The aim is to find, among 13 crystals that contain manganese, a crystal whose minimum direct gap is 5.480 eV to within 0.200 eV. Candidates are calculated one after another using HSE06 in VASP. The geometries were not optimised in these runs but taken from relaxations performed with r2SCAN.

For all candidates, the mean atomic mass is available in advance, as follows.

\begin{tabular}{lr}
\hline
candidate & mean atomic mass (u) \\
\hline
NaMnBi (P4/nmm) & 95.6 \\
MnGeO3 (R-3) & 35.1 \\
BaMnSbF (P4/nmm) & 83.3 \\
MnPbSbF (P4/nmm) & 100.7 \\
MnSiO3 (R-3) & 26.2 \\
KMnBi (P4/nmm) & 101.0 \\
CsMnI3 (P6\_3/mmc) & 113.7 \\
CsMnBi (P4/nmm) & 132.3 \\
TiMnAlPt (F-43m) & 81.2 \\
ZrMnO3 (R3c) & 38.8 \\
TiMnO3 (R-3) & 30.2 \\
MnCO3 (R-3c) & 23.0 \\
MnNF (Pmn2\_1) & 29.3 \\
\hline
\end{tabular}

In earlier results for crystals that contain manganese, the mean atomic mass and the minimum direct gap mostly move in opposite directions, so that a higher mean atomic mass tends to accompany a smaller minimum direct gap. This informs the choice of candidate.

Calculation begins with MnGeO3, which gives 3.647 eV. The last value being too low, MnCO3 follows, with a lower mean atomic mass of 23.0 u. It returns 5.453 eV. Since the value is sufficiently close to the target of 5.480 eV, this is the crystal that was being looked for. The search required two runs.